The target is a volume per atom of 20.20 Å³ for Si (diamond), with a tolerance of 0.10 Å³. The share of Si replaced by Ge is varied between runs, each calculated with PBEsol in GPAW 26.7.0. At settings other than 0, 25, 50, 87.5 and 100 %, no runs could be done.

At 87.5 %, the first calculation yields 22.58 Å³. The result exceeds the target, and one run alone does not show which way the setting should change. A second run at 25 % gives 20.77 Å³.

A straight line through the last two runs reaches the target at about 5 %. The nearest available setting is 0 %, which gives 20.13 Å³. This lies within the tolerance, and the search ends after three runs.

The runs are summarized below in the order in which they were performed.

| share replaced (%) | volume per atom (Å³) |
|---|---|
| 87.5 | 22.58 |
| 25 | 20.77 |
| 0 | 20.13 |